Sought: the pressure at which InN (wurtzite) has a c-axis phonon-limited hole mobility at 300 K of 28.52 cm²/(V s), within 0.60 cm²/(V s). Calculated with PBEsol in Quantum ESPRESSO. For the mobility, the bands were fitted to HSE06 in VASP, and the electron–phonon couplings come from a GGA in Quantum ESPRESSO. Runs are possible only at the following settings: 0, 5, 10, 15 and 20 GPa.

The first run, at 15 GPa, gives 31.90 cm²/(V s). The result lies above the target, and a single run gives no direction. The run at 10 GPa gives 35.27 cm²/(V s).

By a straight line through the last two runs, the target lies near 20.0 GPa. At 20 GPa, the nearest available setting, the result is 28.46 cm²/(V s). This is within the tolerance. The search is complete after three runs.